We search 14 crystals of space group Im-3m that contain germanium for a lattice parameter a of 7.8623 Å, within 0.1000 Å. Each candidate is calculated in turn with PET-OMat-S in UPET. For all candidates, the mean atomic mass is known in advance. It is given below.

\begin{tabular}{lr}
\hline
candidate & mean atomic mass (u) \\
\hline
Hf4Co7Ge6 & 92 \\
Zr4Pt7Ge6 & 127 \\
Ti4Co7Ge6 & 61 \\
Ti4Ni7Ge6 & 61 \\
Zr4Co7Ge6 & 71 \\
Al3Ni4Ge & 49 \\
Hf4Pt7Ge6 & 148 \\
Co4Si3Ge & 49 \\
Co4SiGe3 & 60 \\
TiNi4Ge3 & 63 \\
AlNi4Ge3 & 60 \\
InNi4Ge3 & 71 \\
Zr4Ir7Ge6 & 126 \\
MnNi4Ge3 & 63 \\
\hline
\end{tabular}

Among crystals of space group Im-3m that contain germanium, earlier results link a higher mean atomic mass to a larger lattice parameter a in most cases. This guides the search.

1. The first candidate is Al3Ni4Ge. Its lattice parameter a comes out at 5.7862 Å.
2. Since the result is too low, Hf4Co7Ge6 comes next. Its mean atomic mass of 92 u is higher. The calculation gives 7.8410 Å.

This meets the target of 7.8623 Å, so the search ends here.